Among 15 crystals of four elements, the aim is to find one with a longitudinal speed of sound of 9.1 km/s, within 0.2 km/s. The longitudinal speed of sound is calculated with PBE in VASP 6.6.1, one candidate at a time.

The starting point is the volume per atom of each candidate, taken from earlier calculations. The table lists them.

```
candidate   structure  volume per atom (Å³)
AlGaB2N4           Pm                 8.562
AlGa3Sb2P2       Amm2                25.155
Mg2HfGeO6          R3                10.847
LiScBi2O7          C2                13.957
Mg2Cd2TeS3       P3m1                26.781
AlInB2N4           Pm                10.483
K2NaAlP2         Ibam                25.763
Rb2K2Se3S3         Cm                32.486
MgSc4ZnO8       F-43m                12.245
K2NbSbO6        Fm-3m                12.989
Al6As3PN2        P31m                17.913
Sr3CaPtO6        R-3c                14.726
Mg2TiSiO6          R3                 9.741
Cs2NaYF6        Fm-3m                19.400
BaTi2PbO6       Fm-3m                12.814
```

Earlier work on crystals of four elements links the volume per atom to the longitudinal speed of sound inversely. Where the volume per atom is larger, the longitudinal speed of sound mostly falls. This guides the selection. For the first candidate, AlGaB2N4, the longitudinal speed of sound is 9.8 km/s. Too high a value calls for a larger volume per atom. The candidate AlInB2N4, with 10.483 Å³, is calculated next and gives 7.9 km/s. A straight line through the last two results puts the target at a volume per atom of about 9.270 Å³. Of the remaining candidates, Mg2TiSiO6 comes nearest, with 9.741 Å³. It gives 9.0 km/s. This crystal meets the target of 9.1 km/s within the tolerance. Three runs were needed in total.